Here 9 crystals of 5 elements are screened for a band gap of 2.64 eV, within 0.10 eV. The band gap of each candidate is computed separately with PBE in the unnamed plane-wave code.

For each candidate, the formation energy is available from earlier calculations. The table that follows gives these values.

| candidate | formation energy (eV/atom) |
|---|---|
| SrZrSnPbO6 (I-4) | −2.34 |
| MgZnAl3InO8 (Cm) | −2.41 |
| BaNaHfBiO6 (F-43m) | −2.18 |
| Ga6SbAs3PN (Cm) | −0.19 |
| In2Tl2CdAs4Se (R3m) | −0.15 |
| TiSi2GeN4O2 (P1) | −1.35 |
| ScAlGaInN4 (Pm) | −0.78 |
| Y2AlGa2InN6 (P1) | −0.81 |
| CsBe2BO3F2 (R32) | −2.83 |

Earlier results for crystals of 5 elements point to a relation between formation energy and band gap. A higher formation energy mostly comes with a smaller band gap. The search is guided by this relation.

1. Y2AlGa2InN6 is calculated first. The result is 2.11 eV.
2. A result that is too low calls for a lower formation energy. The candidate TiSi2GeN4O2 has −1.35 eV/atom. It yields 2.71 eV.

The target was 2.64 eV, and this result lies within the tolerance. This crystal is therefore the one that was sought.